Which of 12 crystals that contain aluminium has a volume per atom of 11.135 Å³, within 0.300 Å³? The volume per atom is calculated with PBE in Quantum ESPRESSO, one candidate at a time. We already know the mean atomic mass of each candidate. The values are these:

| candidate | mean atomic mass (u) |
|---|---|
| Ti2AlGa (P4/mmm) | 48 |
| Al5Mo3 (P4/mmm) | 53 |
| LaScAl2O6 (P4/mmm) | 33 |
| AlCo4SiO8 (F-43m) | 30 |
| Al3GaFeNi3 (P4mm) | 48 |
| AlSb (wurtzite) | 74 |
| AlGaO3 (R32) | 29 |
| AlNi3 (Cu3Au type) | 51 |
| NbAl2Ru3 (P-3m1) | 75 |
| TiAlC2 (R-3m) | 25 |
| Cr2AlB2 (Cmmm) | 31 |
| Sc4AlInN6 (Cmmm) | 34 |

For crystals that contain aluminium, earlier results show that mean atomic mass and volume per atom mostly rise together: a higher mean atomic mass usually means a larger volume per atom. The choice follows from this.

We begin with AlSb. Its volume per atom comes out as 30.065 Å³. Too high. A lower mean atomic mass should help, so the next candidate is TiAlC2, with a mean atomic mass of 25 u. It gives 10.022 Å³. A linear estimate based on the last two results points to a mean atomic mass of about 28 u. We take AlGaO3, whose mean atomic mass of 29 u is closest among those left, and get 9.428 Å³. The result for AlGaO3 moved away from the target, against the rule of thumb, so the mean atomic mass is not all that counts. The search continues. Since the value is too low, we choose Sc4AlInN6, whose mean atomic mass is higher, at 34 u. Its result is 11.327 Å³. This is the crystal we were looking for, so the search ends here.